This entry seeks, among 10 crystals that contain nitrogen, one with a band gap of 2.219 eV, within 0.090 eV. The band gap is calculated for one candidate at a time with LDA in CP2K 2026.2. All structures were first relaxed with PBEsol. Below, the candidates appear with their mean atomic mass, which is known in advance.

```
candidate         mean atomic mass (u)
Sc3AlInN5 (Cm)                    34.7
Ga5InN6 (Cm)                      45.6
AlGaPN (P3m1)                     35.4
Al2InB2N5 (R3m)                   26.0
Al5InSbN5 (P3m1)                  36.8
Ge2SiN4 (Imma)                    32.8
Y2Sc2GaN5 (R3m)                   40.7
Mo2N (I4_1/amd)                   68.6
Cu3AgN (Pm-3m)                    62.5
Ge2SiN4 (I-42d)                   32.8
```

Within crystals that contain nitrogen, earlier results link a higher mean atomic mass to a smaller band gap in most cases, which guides the choice of candidates.

The search opens with Cu3AgN, whose band gap comes out as 0.000 eV. With the result too low, Ge2SiN4 (Imma) is chosen for its lower mean atomic mass of 32.8 u. It returns 2.244 eV. That value meets the target of 2.219 eV, so this crystal is the one looked for.